Exercise: setting the Grüneisen parameter of GaN (rock salt) by changing the share of Ga replaced by Ti

Here the task is to tune the share of Ga replaced by Ti until the Grüneisen parameter of GaN (rock salt) is 2.403, within 0.030. The runs are done with r2SCAN in VASP 6.6.1. You can only run the calculation at the following settings: 0, 25, 50, 75 and 100 %.

The calculation at 25 % comes out at 2.265.

That is too low. One run does not show which way to go, so the second run is at 0 %. It gives 2.413.

This lies within the tolerance of the target, so no further runs are needed.